We have 13 films with (0001) faces. We look for one with a surface energy of 1.44 J/m², within 0.05 J/m². Each candidate is calculated separately with PET-OMAD-S, using UPET 0.3.1.

The table lists the mean nearest-neighbour distance for each candidate. These values come from earlier calculations.

| candidate | crystal structure | film | mean nearest-neighbour distance (Å) |
|---|---|---|---|
| Mg(0001) | R-3m | 20.8 Å | 3.1649 |
| Li3Ag(0001) | P6_3/mmc | 11.6 Å | 2.7396 |
| ZnPd3(0001) | P6_3/mmc | 9.0 Å | 2.6714 |
| Li2AgP(0001) | P6_3/mmc | 11.5 Å | 2.4944 |
| ZnAlGa(0001) | R-3m | 6.9 Å | 2.5421 |
| TiC(0001) | P6_3/mmc | 12.9 Å | 2.0661 |
| Tl3Pb(0001) | P6_3/mmc | 5.6 Å | 3.3861 |
| Pd(0001) | hcp | 6.8 Å | 2.7190 |
| HfPd3(0001) | P6_3/mmc | 11.6 Å | 2.7141 |
| Al(0001) | P6_3/mmc | 11.8 Å | 2.8326 |
| SrIn3(0001) | P6_3/mmc | 5.0 Å | 3.1991 |
| GaCu3(0001) | P6_3/mmc | 4.3 Å | 2.5444 |
| Na3Bi(0001) | P6_3/mmc | 9.6 Å | 3.1477 |

Among films with (0001) faces, a larger mean nearest-neighbour distance mostly goes with a lower surface energy. This is known from earlier results, and it guides our choice. The search begins with Mg(0001), which gives 0.59 J/m². Too low. We move to a smaller mean nearest-neighbour distance and choose ZnPd3(0001) (2.6714 Å). This gives 1.45 J/m². This matches the target of 1.44 J/m², so this crystal is the answer.